Target for this search: an in-plane Young's modulus of 79.0 N/m, within 1.0 N/m, among 13 single layers that contain sulfur. The candidates are calculated one by one with SevenNet-l3i5 in SevenNet 0.13.0.

For each candidate, the mean nearest-neighbour distance is available from earlier work and is summarised here.

```
candidate   mean nearest-neighbour distance (Å)
MoS2                                       2.42
GaS                                        2.36
WSeS                                       2.47
TiS2                                       2.43
TaNb3S8                                    2.48
ZrS2                                       2.58
SnS2                                       2.60
HfS2                                       2.55
VS2                                        2.36
Zr3SnS8                                    2.58
MoSeS                                      2.46
ZrHf2Se3S3                                 2.60
ZrHf2Se4S2                                 2.61
```

The choice is guided by a trend seen in earlier results for single layers that contain sulfur: where the mean nearest-neighbour distance is larger, the in-plane Young's modulus is mostly lower.

The search began with ZrHf2Se4S2. Its in-plane Young's modulus came out as 54.6 N/m. The result falls short of the target. The next candidate is therefore MoS2, whose mean nearest-neighbour distance is smaller at 2.42 Å. Its result was 91.5 N/m. The straight line through the two latest results met the target at a mean nearest-neighbour distance of about 2.48 Å, and TaNb3S8, at 2.48 Å, was the nearest candidate left. It gave 72.7 N/m. A linear estimate from the last two results placed the target at a mean nearest-neighbour distance of about 2.46 Å. The nearest candidate left was MoSeS (2.46 Å), which gave 78.7 N/m. This identifies the crystal in question, and no further candidates were examined.